At which thickness of a film with (11-20) faces does the band gap of GaInF6 (R-3) come to 4.7 eV, within a tolerance of 0.1 eV? Calculations with r2SCAN, carried out in the unnamed code, are used to answer this. Runs were possible at 5.2, 7.8, 10.3 and 12.9 Å only, and the discussion below is confined to these settings.

At 7.8 Å, the initial calculation yields a value of 4.3 eV. The result is too low. Since one run alone does not indicate the direction in which to proceed, a further calculation follows at 5.2 Å, which yields 4.7 eV. As this value is within the tolerance of the target, the search is concluded, having required two runs in total.